Calculations with LDA, run in CP2K, are used to find the share of Sc replaced by Al that brings the band gap of ScN (rock salt) to 1.915 eV, allowing 0.200 eV either way. Only certain settings are open to the calculations here, namely 0, 25, 50, 75 and 100 %.

Starting at 25 %, we obtain 0.192 eV. That is too low, and a single run does not show which way to go, so a second is made at 75 %. It gives 1.873 eV. That meets the target: at 75 %, the result is 1.873 eV, close enough to 1.915 eV, after two runs.